Finding the strain along [100] under uniaxial stress that sets the uniaxial stress of AlGaIn4P6 (Pm)

The target is a uniaxial stress of -3.02 GPa for AlGaIn4P6 (Pm), with a tolerance of 0.30 GPa. The strain along [100] under uniaxial stress is varied, and each setting is calculated with PET-MAD-S 1.6 in UPET. Only the values -3, -1.5, +1.5 and +3 % can be sampled in the calculations.

At -1.5 %, the first run gives -1.50 GPa. The value is too high at this point. We moved to -3 %, since more stretching needs more tensile stress. The new value is -2.94 GPa. This is within the tolerance of the target. The search ends here.